## Search among crystals with the Heusler structure that contain antimony for a given Fermi velocity

Using PBEsol in GPAW, candidates from 8 crystals with the Heusler structure that contain antimony are calculated one after another to find a Fermi velocity of 5.7 ×10⁵ m/s, within 0.1 ×10⁵ m/s. Each candidate's mean nearest-neighbour distance, known from earlier calculations, appears in the following table.

```
candidate  mean nearest-neighbour distance (Å)
MnCo2Sb                                 2.5698
CuSnSb2                                 3.0844
NiCu2Sb                                 2.6120
Li2AgSb                                 2.8061
KAg2Sb                                  3.0808
Ni2AuSb                                 2.6622
MnNi2Sb                                 2.5829
LiPd2Sb                                 2.7198
```

Among crystals with the Heusler structure that contain antimony, a larger mean nearest-neighbour distance has mostly gone with a higher Fermi velocity in earlier results. The choice of candidates follows this trend.

A first calculation, for MnNi2Sb, yields a Fermi velocity of 4.6 ×10⁵ m/s. This is too low, so a crystal with a larger mean nearest-neighbour distance is next: LiPd2Sb, with 2.7198 Å. It gives 8.1 ×10⁵ m/s. The last two results, joined by a straight line, point to a mean nearest-neighbour distance near 2.6259 Å. Next is NiCu2Sb, whose mean nearest-neighbour distance of 2.6120 Å is closest, and it gives 6.6 ×10⁵ m/s. Here the screening comes to an end with no hit. The rule behind the search, together with the results so far, calls for a mean nearest-neighbour distance between 2.5829 Å and 2.6120 Å, and the list of untried candidates holds none in that range. With 6.6 ×10⁵ m/s, the value for NiCu2Sb was the closest.